## Choosing the pressure at which CsAuBr2Cl (Cm) attains a required mean nearest-neighbour distance

This section looks for the pressure at which the mean nearest-neighbour distance of CsAuBr2Cl (Cm) comes to 2.6845 Å (to within 0.0006 Å). The calculations use PBEsol in GPAW 26.7.0. Only the settings 0, 0.5, 1, 1.5 and 2 GPa are available for calculation.

The search starts at 0 GPa. The result there is 2.6897 Å.

So far the result is too high. Given that pressure usually brings the atoms closer together, the setting on the side indicated is 0.5 GPa, and it yields 2.6849 Å. That is close enough to the target to count, and the search ends here.